## Screening crystals that contain cobalt by their mean nearest-neighbour distance

We have 10 crystals that contain cobalt. We want one with a mean nearest-neighbour distance of 2.487 Å, give or take 0.009 Å. Each candidate is calculated separately with MACE-MPA-0 in MACE. Here are the candidates with their mean atomic mass. These values are known in advance.

| candidate | structure | mean atomic mass (u) |
|---|---|---|
| CoNi2Mo2 | I4mm | 73.64 |
| MnFeCoNi2 | Pc | 57.42 |
| Al8CoNiIr2 | C222 | 59.83 |
| Mn3Co3SbAsP | P-6 | 63.25 |
| Co3Ir2Ru | P3m1 | 110.38 |
| CoIrSi2 | Pmc2_1 | 76.83 |
| CoNiRu2 | P-6m2 | 79.94 |
| CoRu2 | CdI2 type | 87.02 |
| Mn2Fe3Co3 | Pmmm | 56.78 |
| CoNiSi2Bi2 | R3m | 98.63 |

Earlier results for crystals that contain cobalt show a trend. Those with a higher mean atomic mass mostly have a larger mean nearest-neighbour distance. We use this to guide our choice.

Let us begin with CoNiRu2. Its mean nearest-neighbour distance is 2.564 Å.

This result is too high. So we pick a crystal with a lower mean atomic mass. We choose Al8CoNiIr2, whose mean atomic mass is 59.83 u. It gives 2.501 Å.

A straight line through the last two results puts the target at a mean atomic mass of about 55.36 u. Of the remaining candidates, Mn2Fe3Co3 comes nearest (56.78 u), and it gives 2.455 Å.

The value lies below the target. The next candidate should have a higher mean atomic mass. MnFeCoNi2 has 57.42 u, and it gives 2.475 Å.

After four runs, the search has not found the crystal it was looking for. The search rule and the results so far both point to a mean atomic mass between 57.42 u and 59.83 u. We checked the remaining candidates against this range. None of them falls inside it. For comparison, the closest result was 2.475 Å, for MnFeCoNi2.